This section determines the biaxial strain in the (001) plane for which the mean nearest-neighbour distance of ZrCo2SnH6 (Amm2) is 1.737 Å within 0.001 Å. All runs use PET-OMat-S in UPET. Runs are available at -1.6, -0.8, 0, +0.8 and +1.6 % and at no intermediate or further settings.

The first calculation is done at -0.8 % and gives 1.729 Å.
The result so far is too low. Since stretching a crystal usually moves its atoms apart, the next run used +0.8 %, which gave 1.737 Å.
Since this is close enough to 1.737 Å, the search is complete.